Finding a crystal with a given volume per atom among crystals of three elements

There are 10 crystals of three elements to choose from. The aim is a volume per atom of 18.328 Å³, within 0.400 Å³. Candidates are calculated one after the other with HSE06+D3(BJ) in the unnamed code.

For every candidate, the mean atomic mass is known beforehand. The following table gives it.

```
candidate  structure  mean atomic mass (u)
ZrHf3S8        P-3m1                 73.60
H3SeC4        P2_1/c                 16.25
H6Se4C13         P-1                 20.79
ZnGeSe3          R-3                 74.98
ZnSiSe3          R-3                 66.08
HgH6C2        P2_1/c                 25.63
SiGe3S8        I-42m                 41.87
H9C14I          Pnma                 12.67
Ga2Se3S2          Cm                 62.93
Se3C4N5          P-1                 29.58
```

For crystals of three elements, earlier results link mean atomic mass and volume per atom. When the mean atomic mass is higher, the volume per atom is mostly larger as well. This guides the search.

We start with HgH6C2. The calculation gives 10.938 Å³. The value lies below the target. So the next candidate should have a higher mean atomic mass. We take Ga2Se3S2, whose mean atomic mass is 62.93 u. The result is 22.168 Å³. The value is too high. We therefore choose a crystal with a lower mean atomic mass. That crystal is SiGe3S8, with 41.87 u. It gives 21.088 Å³. Since the result is too high, the next candidate has a lower mean atomic mass. It is Se3C4N5, whose mean atomic mass is 29.58 u. The calculation gives 14.350 Å³. This search did not find a suitable crystal. For the target of 18.328 Å³, the wanted mean atomic mass should lie between 29.58 u and 41.87 u. This range follows from the results so far and from the rule used in the search. No candidate still to be tried falls in it. The closest result in four runs was 21.088 Å³, found for SiGe3S8.